Finding the strain along [001] under uniaxial stress that gives LiBeP (P4/nmm) a chosen mean nearest-neighbour distance

PBEsol calculations in Quantum ESPRESSO are used to find the strain along [001] under uniaxial stress at which the mean nearest-neighbour distance of LiBeP (P4/nmm) equals 2.3455 Å to within 0.0010 Å. Runs are available at -0.75, 0, +0.75 and +1.5 % and at no other settings.

The search opens with a run at -0.75 %, which gives 2.3210 Å.

The value obtained so far is too low. Since stretching a crystal usually moves its atoms apart, the next run uses +0.75 %, which gives 2.3367 Å.

At +1.5 %, the available setting closest to the linear estimate of +1.59 % from the last two runs, the result is 2.3451 Å.

With this result inside the tolerance, we stop after three runs.